The question addressed here is at which biaxial strain in the (001) plane the density of GeSiC2 (P-4m2) reaches 4.52 g/cm³, within 0.01 g/cm³, and calculations with tblite at the GFN1-xTB level are used to answer it. It should be kept in mind that the available settings are limited to -2.25, -1.5, -0.75 and 0 %.

Starting at 0 %, one obtains 4.40 g/cm³. The result so far was too low, and since stretching a crystal usually lowers its density, the next run used -1.5 %, which gave 4.48 g/cm³.

On a linear estimate the target lies at about -2.25 %, and at -2.25 %, the nearest setting available, one obtains 4.52 g/cm³. This value is within the tolerance of the target, so no further runs were needed, and the search was complete after three runs.